Volume per atom of Zr3HfO8 (P-4m2) tuned by biaxial strain in the (001) plane

Calculations with PBEsol in VASP were used to find the biaxial strain in the (001) plane that brought the volume per atom of Zr3HfO8 (P-4m2) to 10.880 Å³, within 0.020 Å³. Runs were possible only at -2.4, -1.6, -0.8 and 0 %.

The series began at 0 %, with a result of 11.020 Å³. The value so far was too high. Since stretching a crystal usually gives it more volume, the next run used −0.8 %, on the side this pointed to, and gave 10.883 Å³. That met the target within the tolerance. The search was closed after two runs.